For ZrC (rock salt), the pressure is sought at which the lattice parameter a comes to 4.60 Å (within 0.01 Å). Calculations with SCAN in GPAW were used for this. The available settings are limited to 0, 4, 8, 12 and 16 GPa.

The first run, at 4 GPa, gives 4.67 Å. The value so far is too high. Since pressure usually shortens the lattice parameters, the next run uses 8 GPa, which gives 4.65 Å.

A straight line through the last two runs reaches the target at about 18.0 GPa. The nearest available setting is 16 GPa, which gives 4.60 Å. The result is close enough to the target of 4.60 Å, and three runs were needed in total.